# Finding the biaxial strain in the (0001) plane that gives MnFeTe2 (P-3m1) a chosen volume per atom

At which biaxial strain in the (0001) plane does the volume per atom of MnFeTe2 (P-3m1) reach 18.94 Å³, within 0.02 Å³? Calculations with PBEsol in VASP 6.6.1 answer this. Runs can be made at -1, -0.5, 0, +0.5 and +1 % only.

The first run, at 0 %, gives 18.69 Å³.

The last result was too low. In general, stretching a crystal usually gives it more volume. This led to +1 % as the next setting, with a result of 18.93 Å³. The value is within the tolerance of the target, so the search stopped.